Choice of pressure for a target volume per atom in In2CdGeO6 (P-6m2)

For In2CdGeO6 (P-6m2) I look for the pressure that brings the volume per atom to 12.253 Å³ within 0.070 Å³. The runs are PET-OMat-S calculations done in UPET. The available settings are limited to 0, 4, 8 and 16 GPa. No other settings can be run.

Beginning with 0 GPa, I get 13.692 Å³. With the value too high at this point, I use the fact that pressure lowers the volume per atom. Accordingly I run 4 GPa next, which gives 13.185 Å³.

The linear estimate through the last two points is 11.4 GPa. Taking the nearest available setting, 8 GPa, I obtain 12.806 Å³. A straight line through the last two runs reaches the target at about 13.8 GPa. The nearest setting available is 16 GPa, which gives 12.218 Å³. With this value inside the tolerance, the search is complete after four runs.

I list all runs described above in the order in which I made them.

```json
[
  {"pressure (GPa)": 0, "volume per atom (Å³)": 13.692},
  {"pressure (GPa)": 4, "volume per atom (Å³)": 13.185},
  {"pressure (GPa)": 8, "volume per atom (Å³)": 12.806},
  {"pressure (GPa)": 16, "volume per atom (Å³)": 12.218}
]
```